### Screening of crystals that contain sulfur for a target transverse speed of sound

A search is made among 16 crystals that contain sulfur for a transverse speed of sound of 1.6 km/s, within 0.1 km/s. One candidate at a time is calculated, with PBEsol in VASP 6.6.1. Known volume per atom of the candidates, from previous calculations:

```
candidate          volume per atom (Å³)
Na4SeSO8 (F222)                   13.36
Al2GaInS6 (R3)                    18.39
ZnCd2HgSe3S (Pm)                  25.95
CdPtS2 (P4/mmm)                   17.33
Mg3CdSeS3 (Pmm2)                  23.87
MgZn3Cd2S6 (P31m)                 21.54
Mg2Zn3SeS4 (R3m)                  21.16
AlAgS2 (P3m1)                     17.86
NaLiS (P4/nmm)                    17.23
SiS2 (Cc)                         22.94
Zn4Te2SeS (P-42m)                 24.23
CdHg2S3 (Imm2)                    25.28
Mg6TeSO12 (R-3)                   10.36
MgZn2CdS4 (R3m)                   21.39
Au2S (Pn-3m)                      23.92
Mg2Cd2TeS3 (R3m)                  25.77
```

Earlier results for crystals that contain sulfur show that those with a larger volume per atom mostly have a lower transverse speed of sound. This was used to guide the choice.

A first calculation, for Mg2Zn3SeS4, gives 2.6 km/s. To bring the result down, ZnCd2HgSe3S is calculated next, with a larger volume per atom of 25.95 Å³. It gives 1.7 km/s. ZnCd2HgSe3S meets the target of 1.6 km/s with 1.7 km/s, after two runs.